**Search over biaxial strain in the (11-20) plane for a target strain normal to the plane of NbN (WC type)**

The question addressed was at what biaxial strain in the (11-20) plane the strain normal to the plane of NbN (WC type) would be 1.36 %, with a tolerance of 0.10 %. It was answered by a series of revPBE calculations in VASP. Only the settings -2, -1, +1 and +2 % were accessible to the calculations.

At +1 %, the initial calculation yielded -0.55 %.

The current value was too low, and because a crystal that is stretched in a plane usually gets thinner across it, the search turned to the side this implied. At -2 % the result was 1.30 %.

The value was within the tolerance, so the search concluded after two runs.